**Screening crystals of space group P4mm for a target density**

To find which of 14 crystals of space group P4mm came to a density of 6.583 g/cm³, within 0.400 g/cm³, candidates were calculated singly in VASP 6.6.1 with PBEsol.

Each candidate's mean atomic mass had been known before the search and is given here.

```
candidate	mean atomic mass (u)
Zn2Fe3Co3C2	49.91
ZnCo3PdPt3	116.73
Ag3Ir3Sb2	142.97
Y2ScInN4	49.20
AlCuO2	30.63
Al5Ni2IrRu2	64.67
HfSi3CN3	39.60
Ga4NiCu4Pt	78.68
Al5Co2NiCu2	43.86
Na2Mn2AsP	43.63
Sr2ZrPbO6	56.97
Cu2Hg3Pt3	164.26
Ba2ZrHfP4	83.53
CrReO6	41.77
```

Among crystals of space group P4mm, a higher mean atomic mass had mostly gone with a higher density in earlier results. The choice was guided by this.

First, CrReO6 was taken, giving a density of 5.468 g/cm³. Too low. The search moved to a higher mean atomic mass and chose Zn2Fe3Co3C2, at 49.91 u, which gave 8.133 g/cm³. The straight line through the last two points reached the target at a mean atomic mass near 45.18 u. The next candidate was therefore Al5Co2NiCu2, whose mean atomic mass is 43.86 u. It gave 6.067 g/cm³. A candidate with a higher mean atomic mass was needed because the result was too low. Y2ScInN4, with 49.20 u, gave 6.195 g/cm³. This was the crystal sought, and the search ended after four runs.